Among 11 crystals that contain titanium, we look for one with a bulk modulus of 255.2 GPa ± 7.0 GPa. Candidates are calculated one by one with PET-OMAD-S in UPET 0.3.1. Earlier calculations give the formation energy of each candidate:

```json
[
  {"candidate": "TiAl2Ru3 (P4/mmm)", "formation energy (eV/atom)": -0.71},
  {"candidate": "TiTa2Si6 (C222)", "formation energy (eV/atom)": -0.61},
  {"candidate": "TiMoN2 (R-3m)", "formation energy (eV/atom)": -1.13},
  {"candidate": "TiNb4AlC2 (P-6m2)", "formation energy (eV/atom)": -0.47},
  {"candidate": "TiTa2Al8Mo (Imm2)", "formation energy (eV/atom)": -0.27},
  {"candidate": "TiCu2HgTe4 (I-42m)", "formation energy (eV/atom)": -0.18},
  {"candidate": "Ti2Nb2CN3 (Pmmm)", "formation energy (eV/atom)": -1.42},
  {"candidate": "TiWN (Cm)", "formation energy (eV/atom)": -1.01},
  {"candidate": "TiMoS4 (Cmmm)", "formation energy (eV/atom)": -0.89},
  {"candidate": "TiTaN2 (P-6m2)", "formation energy (eV/atom)": -1.54},
  {"candidate": "Ti2GaB (P6_3/mmc)", "formation energy (eV/atom)": -0.44}
]
```

Since earlier results for crystals that contain titanium mostly pair a higher formation energy with a lower bulk modulus, the search is guided by the formation energy.

For TiMoN2, the first candidate, the bulk modulus is 295.9 GPa.

The result is above the target. A higher formation energy is needed, so TiMoS4 (-0.89 eV/atom) comes next and gives 102.6 GPa.

A linear estimate puts the target at a formation energy of about -1.08 eV/atom. TiWN, at -1.01 eV/atom, is the nearest remaining candidate and gives 257.7 GPa.

That is the crystal we were looking for, found after three runs.